## Finding a match for a given formation energy in crystals that contain cobalt

Search among 11 crystals that contain cobalt for a formation energy of 0.26 eV/atom, tolerance 0.03 eV/atom. Method: PBEsol in SIESTA, one candidate per run. The search starts from the known mean atomic mass of each crystal, listed here.

```json
[
  {"candidate": "NaLi2Co3O6", "structure": "C2/m", "mean atomic mass (u)": 25.8},
  {"candidate": "Co3PdSi4", "structure": "R3", "mean atomic mass (u)": 49.4},
  {"candidate": "CoCuSi2", "structure": "Pmn2_1", "mean atomic mass (u)": 44.7},
  {"candidate": "Al2CoAg", "structure": "P4mm", "mean atomic mass (u)": 55.2},
  {"candidate": "AlCoCuAg", "structure": "I-4m2", "mean atomic mass (u)": 64.3},
  {"candidate": "CoCu3", "structure": "R-3m", "mean atomic mass (u)": 62.4},
  {"candidate": "Co2CuAg", "structure": "R3m", "mean atomic mass (u)": 72.3},
  {"candidate": "CoNi3", "structure": "R-3m", "mean atomic mass (u)": 58.8},
  {"candidate": "ZnCo2Ni", "structure": "P4/mmm", "mean atomic mass (u)": 60.5},
  {"candidate": "ScCoTe", "structure": "half-Heusler", "mean atomic mass (u)": 77.2},
  {"candidate": "CoSi", "structure": "NiAs type", "mean atomic mass (u)": 43.5}
]
```

Earlier results for crystals that contain cobalt show that a higher mean atomic mass mostly goes with a higher formation energy. This guides the choice. We start with CoNi3. Result: 0.00 eV/atom. The value falls short. A crystal with a higher mean atomic mass should help. AlCoCuAg, at 64.3 u, gives 0.06 eV/atom. Below target. Next candidate: Co2CuAg, whose mean atomic mass is higher at 72.3 u. Result: 0.24 eV/atom. That matches the target of 0.26 eV/atom. This is the crystal sought.